## Finding the biaxial strain in the (0001) plane that gives Mg2Zn3Hg3S8 (P3m1) the wanted band gap

Which biaxial strain in the (0001) plane gives Mg2Zn3Hg3S8 (P3m1) a band gap of 1.266 eV, within 0.006 eV? Calculations with GLLB-SC in GPAW will tell us. For the structures, we used ones already relaxed with PBE, a separate method from the one used here. Here the choice is fixed in advance: a run is possible at -2, -1, 0, +1 and +2 % and at no other setting.

The first run, at 0 %, gives 1.250 eV. The result is too low. To find out which way to go, we need a second point, taken at -1 %, and it comes out at 1.202 eV. Since that was the wrong way, the next setting is +1 %, on the other side, with 1.279 eV. Between 0 % and +1 % the result crosses 1.266 eV, but those are neighbouring settings and neither lands within the tolerance. We stop here. The best we have is +1 %, giving 1.279 eV, and a linear estimate puts the crossing at about +0.6 %.

All the runs just described are collected below, in the order they were carried out.

| strain (%) | band gap (eV) |
|---|---|
| 0 | 1.250 |
| -1 | 1.202 |
| 1 | 1.279 |